# Searching crystals that contain sulfur for a given formation energy

Consider 11 crystals that contain sulfur. Using PBEsol in VASP, we calculate the formation energy candidate by candidate until one reaches -0.579 eV/atom within 0.050 eV/atom.

Earlier calculations give the volume per atom of each candidate, as listed in the table below.

| candidate | volume per atom (Å³) |
|---|---|
| CdS (P6_3mc) | 24.8 |
| Ta2S5 (Cmmm) | 23.8 |
| Hg6Te2Se3S (P3m1) | 30.3 |
| ZrHf2GeS8 (R3m) | 18.4 |
| Ag2HgSnSe2S2 (C2) | 25.6 |
| Y2CuS4 (I4/mmm) | 19.4 |
| Pb4TeSe2S (P4/mmm) | 29.1 |
| Pb4Te2SeS (Pmmm) | 30.5 |
| Sr2SeSO2 (Cc) | 20.9 |
| Mg4CdS5 (R3m) | 23.0 |
| ScTlAg2S4 (I-4) | 24.0 |

Earlier results for crystals that contain sulfur show that those with a larger volume per atom mostly have a higher formation energy, and we use this to guide the choice among the candidates. We start with Ag2HgSnSe2S2, for which the calculation gives -0.217 eV/atom. This is too high, so we turn to a crystal with a smaller volume per atom: Ta2S5, whose volume per atom is 23.8 Å³. It gives -0.648 eV/atom. A straight line through the last two results puts the target at a volume per atom of about 24.1 Å³. Of the candidates left, ScTlAg2S4 comes nearest with 24.0 Å³, and it gives -0.611 eV/atom. This crystal is therefore the one we were looking for.